The question considered is which share of Ti replaced by Ge brings the lattice parameter c of TiO2 (P6_3/mmc) to 9.377 Å, with a tolerance of 0.020 Å. It is answered by PET-MAD-S 1.6 calculations in UPET. The search is restricted to the computed settings, namely 0, 25, 50, 75 and 100 %.

A first calculation at 0 % gives 9.616 Å. A value that is too high at the outermost setting leaves only one direction open. This was the outcome of the first run, and the search continued with 50 %, which gave 9.381 Å. This is within the tolerance, and the search ends here.